The question here is which share of O replaced by S gives BaO (NiAs type) a lattice parameter c of 7.699 Å, within 0.050 Å. I calculated it with HSE06 in VASP. Runs are possible at 0, 25, 50, 87.5 and 100 % and at no other settings.

The first run, at 87.5 %, gives 7.609 Å.
That is too low, and one run does not show which way to go, so I tried 100 %. It gives 7.730 Å.
That is close enough to 7.699 Å, so I ended the search here.